For RbKCd2O3 (R-3m), we look for the pressure at which the lattice parameter a comes to 6.766 Å within 0.020 Å. All runs use PBE and are done in CP2K 2026.2. Runs can be done at 0, 1, 2 and 3 GPa, but not at any setting in between or beyond.

At 0 GPa, the first result is 6.916 Å. Physics helps here: pressure usually shortens the lattice parameters. As the current value is too high, we move to 1 GPa. The result is 6.771 Å. This result is close enough, so no further runs are needed.